Calculations with PBEsol in GPAW, one candidate at a time, should find which of 9 crystals that contain nitrogen has a band gap of 1.85 eV within 0.10 eV. We use crystal structures that PBE relaxed beforehand. Each candidate comes with a known mean atomic mass, as listed below:

| candidate | mean atomic mass (u) |
|---|---|
| Mn2HN (R-3m) | 31.2 |
| ScAl2N3 (Cm) | 23.5 |
| ScAl2BN4 (P3m1) | 20.7 |
| HfN (rock salt) | 96.2 |
| Zr2VCN2 (P3m1) | 45.6 |
| Ge3N4 (Fd-3m) | 39.1 |
| GaInAsN (Pm) | 68.4 |
| SiGeN2O (Cm) | 28.9 |
| Y3Al2BN6 (P3m1) | 34.6 |

Earlier results for crystals that contain nitrogen guide the search. In these crystals, the band gap is mostly smaller when the mean atomic mass is higher.

The first candidate, GaInAsN, gives 0.00 eV. A lower mean atomic mass should raise the value, so we try Ge3N4 (39.1 u) and find 1.91 eV. The crystal thus fulfils the condition, and the search ends after two runs.